Search for the biaxial strain in the (001) plane that gives NiO (rock salt) a target volume per atom

For NiO (rock salt), the biaxial strain in the (001) plane is varied until the volume per atom equals 9.619 Å³ within 0.020 Å³. All runs use SevenNet-0 in SevenNet. Calculations are possible at -0.8, 0, +0.8 and +1.6 % and at no other setting.

At 0 %, the first result is 9.411 Å³.

So far the result is too low. It is known that stretching a crystal usually gives it more volume. The next setting was therefore +1.6 %, which gave 9.617 Å³.

This result lies within the tolerance, so no further runs are needed. Total: two runs.